For Mo2Se3S (single layer), the aim is to locate the biaxial strain in its plane at which the minimum direct gap equals 1.645 eV within 0.010 eV. The runs below were done with r2SCAN in GPAW 26.7.0. Calculations for this entry are available only at -1.5, -0.75, 0, +0.75 and +1.5 %.

The opening run is made at -1.5 % and comes out at 1.709 eV. Too high at the extreme setting, so the next run moves inward. At 0 % the result is 1.561 eV.

A straight line through the last two runs reaches the target at about -0.85 %. The nearest available setting is -0.75 %, which gives 1.638 eV. The value is close enough to the target of 1.645 eV, which ends the search after three runs.